**Matching a target substitution energy within germanium-doped crystals**

Using PBEsol in Quantum ESPRESSO, we compute the substitution energy of 12 germanium-doped crystals one by one until a candidate reaches 0.56 eV within 0.10 eV.

Earlier calculations give the following values of distance to the site's neighbours for the candidates.

| candidate | crystal structure | defect | mean distance to neighbours (Å) |
|---|---|---|---|
| Al5InN6 | P3m1 | Ge-doped, cell of 48 atoms | 1.8780 |
| GaInAsP | R3m | Ge-doped, cell of 32 atoms | 2.4286 |
| AlGa2In3As6 | P-4m2 | Ge-doped, cell of 24 atoms | 2.5319 |
| Sc3InN4 | R-3m | Ge-doped, cell of 32 atoms | 2.1317 |
| GaIn2P3 | P3m1 | Ge-doped, cell of 24 atoms | 2.3907 |
| GaN | zinc blende | Ge-doped, cell of 32 atoms | 1.9009 |
| NaPN2 | I-42d | Ge-doped, cell of 32 atoms | 1.8299 |
| CaLi2SiO4 | I-42m | Ge-doped, cell of 32 atoms | 1.7627 |
| RbMgBO3 | P6_3/mmc | Ge-doped, cell of 36 atoms | 1.7785 |
| VBS4 | I-4 | Ge-doped, cell of 30 atoms | 2.2483 |
| Ti5Si3 | P6_3/mcm | Ge-doped, cell of 32 atoms | 2.7185 |
| YSc2N3 | P-3m1 | Ge-doped, cell of 24 atoms | 2.5275 |

The choice of candidates follows a trend seen in earlier results for germanium-doped crystals. In these, a larger distance to the site's neighbours usually comes with a lower substitution energy.

We start with Ge-doped GaN and obtain a substitution energy of 2.03 eV. Since the result is too high, the next candidate has a larger distance to the site's neighbours. Ge-doped Sc3InN4 (2.1317 Å) gives 0.49 eV. This crystal is therefore the one we look for, and the search ends.